SrMgSe2 (R-3m): finding the biaxial strain in the (0001) plane that gives a target in-plane stress

We sought the biaxial strain in the (0001) plane at which the in-plane stress of SrMgSe2 (R-3m) reaches -1.66 GPa, within 0.20 GPa. The in-plane stress was calculated with PBEsol+D3 in SIESTA 5.4.2. Only -1.5, -0.75, +0.75 and +1.5 % are available as settings for the runs.

We started at +0.75 %. This gives 0.75 GPa. It is known that more stretching needs more tensile stress. The result so far was too high, so the next setting was -1.5 %. This gave -1.63 GPa. The result is close enough to -1.66 GPa, so no further runs were needed.